The question is at what biaxial strain in the (111) plane the mean nearest-neighbour distance of Nb3Si (Pm-3n) reaches 2.595 Å, to within 0.002 Å. It is answered by calculations with LDA in Quantum ESPRESSO. The set-up allows -2.4, -1.2, 0, +1.2 and +2.4 % only, so any answer has to come from one of these.

We begin at 0 %, which gives 2.588 Å.

Current result too low. Physically, stretching a crystal usually moves its atoms apart. That points towards +1.2 %, which returns 2.596 Å.

With 2.596 Å at +1.2 %, the target of 2.595 Å is met, and the search ends after two runs.

Exactly 2.595 Å would fall at about +1.05 %, interpolating between the runs.